For Ba2TaAlO6 (P4/mmm), the in-plane stress depends on the biaxial strain in the (001) plane. The aim is to find the setting that gives −7.9 GPa within a tolerance of 0.7 GPa, and PBEsol calculations in SIESTA 5.4.2 are used for this. It is assumed that runs are possible at -2, -1, +1 and +2 % and at no other settings.

The search is begun at +1 %, where 3.5 GPa is found. The next setting is fixed by the observation that more stretching needs more tensile stress. As the present value is too high, the run is made at −1 %. It gives −3.8 GPa. A straight-line estimate from the last two runs gives approximately −2.1 %. The nearest possible setting, −2 %, is taken, and a value of −8.0 GPa results. This is within the tolerance, and the search is ended.